The aim is to find the share of N replaced by C at which TaNb4N5 (Amm2) has a lattice parameter c of 5.12 Å, within 0.01 Å. The lattice parameter c is calculated with PBE in VASP. The available settings are limited to 0, 40, 60, 80 and 100 %.

We start at 60 %, which gives 5.23 Å.

Being above the target, this result alone does not show which way to move. A run at 100 % gives 5.29 Å.

The last step went in the wrong direction, so the next run is at 40 %, on the other side. It gives 5.19 Å.

The target is not yet reached in this direction. At 0 %, further on, the value is 5.12 Å.

This run is within the tolerance, and the search concludes after four runs.